The search covers 10 crystals of space group P6_3/mmc. Goal: a volume per atom of 39.4 Å³, within 1.0 Å³. Each candidate is run separately with LDA in CP2K 2026.2.

Each candidate comes with a known mean atomic mass, as follows:

```
candidate  mean atomic mass (u)
Na2Te                     57.86
K2Te                      68.60
Zr2CS                     56.63
ZrMn2                     67.03
SiSe2                     62.01
MoP                       63.46
CuScO2                    35.12
Zr2Al3C4                  34.60
Zr3C2                     59.54
Cs2Te                    131.14
```

In earlier results on crystals of space group P6_3/mmc, mean atomic masses and volumes per atom mostly rise together: a higher mean atomic mass, a larger volume per atom. That guides the choice. To begin, CuScO2 was calculated. It gives 12.2 Å³. Too low. A crystal with a higher mean atomic mass comes next: K2Te, at 68.60 u. It gives 34.2 Å³. To bring the value up, the next candidate has a higher mean atomic mass: Cs2Te (131.14 u). It returns 44.2 Å³. No match was found. Given the rule that guided the search and the values found so far, the mean atomic mass of the wanted crystal should fall between 68.60 u and 131.14 u. Every untried candidate lies outside that range. The nearest value came from Cs2Te, at 44.2 Å³.